The task: find the strain along [0001] under uniaxial stress that gives Mg2ZnO3 (P-3m1) a minimum optical phonon frequency of 135.12 cm⁻¹, within 0.70 cm⁻¹. We use PBE in VASP. The available runs use -1, 0, +1 and +2 %, and nothing lies in between.

At +2 %, the first calculation yields 121.55 cm⁻¹. The search starts at the end of the available range, but the value there is too low. As a result, every remaining candidate lies on one side, and 0 % comes next. It yields 130.54 cm⁻¹. Drawing a straight line through the last two results, we expect the target at about -1.0 %. The closest setting we can use is -1 %, which yields 134.95 cm⁻¹. That is close enough to the target of 135.12 cm⁻¹, and the search ends here.

The table lists each of these runs in turn, from first to last.

\begin{tabular}{lr}
\hline
strain (\%) & min. optical phonon at Γ (cm⁻¹) \\
\hline
2 & 121.55 \\
0 & 130.54 \\
-1 & 134.95 \\
\hline
\end{tabular}